A target formation energy among crystals of space group Cm that contain phosphorus

The aim is to find, among 8 crystals of space group Cm that contain phosphorus, one whose formation energy comes to -0.39 eV/atom, within 0.01 eV/atom. I ran revPBE in GPAW 26.7.0 for one candidate at a time. Earlier calculations give the volume per atom for all candidates. I list them below.

```
candidate     volume per atom (Å³)
AlGaIn4As2P4                  25.9
Al2Ga6As7P                    24.0
Al5Ga3As7P                    23.8
Al6Ga2As7P                    23.7
Al8As7P                       23.6
Ga8As7P                       24.1
AlIn2AsP2                     25.8
GaIn2AsP2                     26.0
```

For crystals of space group Cm that contain phosphorus, the earlier data suggest a pattern: the volume per atom and the formation energy mostly rise together. So when I needed a higher formation energy, I looked at candidates with a larger volume per atom. I calculated Ga8As7P first. The result was -0.37 eV/atom. The value lies above the target, so I went on to Al5Ga3As7P, whose volume per atom is smaller (23.8 Å³). It gave -0.45 eV/atom. The last two results place the target at a volume per atom of about 24.0 Å³ on a straight line. Nearest among the remaining crystals is Al2Ga6As7P (24.0 Å³), which gave -0.40 eV/atom. With this result within the tolerance, the search is over after three runs, and this is the crystal I was after.